Steering the net spin moment per atom of CoRu3 (Imm2) with the strain along [010] under uniaxial stress

This search looks for the strain along [010] under uniaxial stress that gives CoRu3 (Imm2) a net spin moment per atom of 0.177 μB, within 0.002 μB. Each run is a calculation with PBEsol in Quantum ESPRESSO. The calculations could be run only at -3, -1.5, 0 and +3 %.

The first run, at +3 %, gives 0.002 μB.

Starting at one end of the range gave a value below the target. The search can now only go in one direction. It continues with -1.5 %. The result there is 0.172 μB.

The value moved toward the target but did not reach it. The next run, at -3 %, goes further. It gives 0.176 μB.

This meets the target closely enough, and the search ends.